Screening crystals that contain gallium for a target band gap

The target was a band gap of 2.170 eV, within 0.090 eV. The candidates were 15 crystals that contain gallium. I calculated one at a time, with PBE in CP2K. The table lists the volume per atom of every candidate. These values come from earlier calculations.

| candidate | structure | volume per atom (Å³) |
|---|---|---|
| AlGa2As2P | Imm2 | 22.805 |
| Ga3SbP2 | I-4m2 | 23.800 |
| Ga4GeO8 | C2/m | 11.484 |
| GaInCu2Se4 | I-4 | 24.276 |
| Ga4Tl4TeSe6S | Amm2 | 28.179 |
| Ga2Ni3Sn2 | Cm | 16.864 |
| Ga4SiO8 | C2/m | 10.986 |
| AlGa2Sb3 | Cm | 30.398 |
| Ga2BAs3 | I-4m2 | 20.313 |
| GaAlN2 | R3m | 11.271 |
| NbGa2 | P6/mmm | 16.464 |
| Ga3InP4 | P-43m | 22.312 |
| Ga2InN3 | P3m1 | 13.341 |
| AlGaIn2SbAs3 | R3m | 28.539 |
| AlGaInN3 | Imm2 | 12.783 |

I chose by volume per atom. In earlier results for crystals that contain gallium, crystals with a larger volume per atom mostly have a smaller band gap.

1. I started with Ga2InN3, which gave 0.286 eV.
2. That is too low, so I picked a crystal with a smaller volume per atom: Ga4SiO8, at 10.986 Å³. It gave 2.229 eV.

That matches 2.170 eV within the tolerance. This is the one. It took two runs.